### Screening crystals of four elements by minimum direct gap

Target: a minimum direct gap of 1.50 eV, within 0.08 eV. The candidates are 13 crystals of four elements. We run PBE calculations in GPAW, one crystal after another. We did not relax the structures again here. They had already been relaxed with PBEsol.

Each candidate comes with a known mean atomic mass, shown here.

```
candidate	mean atomic mass (u)
TaInGe2O6 (P4/mmm)	53.70
SrTi2SnO6 (P4mm)	39.81
Mg3Zn2CdS6 (P3m1)	42.37
ScZn2Al3O8 (R-3m)	27.48
Cd4TeSe2S (Pmm2)	95.91
Cs2ScAgCl6 (P4/mmm)	63.13
AlGaSbAs (R3m)	73.35
Al3GaSb2As2 (Cmm2)	68.00
Ge6Te2Se3S (Pm)	80.00
AlGaSbP (Pmm2)	62.36
Sr2ZrTiO6 (Fm-3m)	41.03
Cs4NiPtH4 (P4/mmm)	78.94
Ba2TaBiS6 (Fm-3m)	85.70
```

We pick candidates using earlier results for crystals of four elements. In that group, a higher mean atomic mass mostly means a smaller minimum direct gap.

Candidate 1 is Sr2ZrTiO6. It gives 2.51 eV. Too high. We move to a higher mean atomic mass and try AlGaSbP (62.36 u). The result is 0.43 eV. The last two results suggest, by a straight line, a mean atomic mass of about 51.39 u. Among those left, TaInGe2O6 is nearest with 53.70 u. It yields 1.64 eV. Status: finished, no crystal found. From the results and the search rule, the wanted crystal would need a mean atomic mass from 53.70 u to 62.36 u. No remaining candidate has a mean atomic mass in that span. The closest value was the one for TaInGe2O6, at 1.64 eV.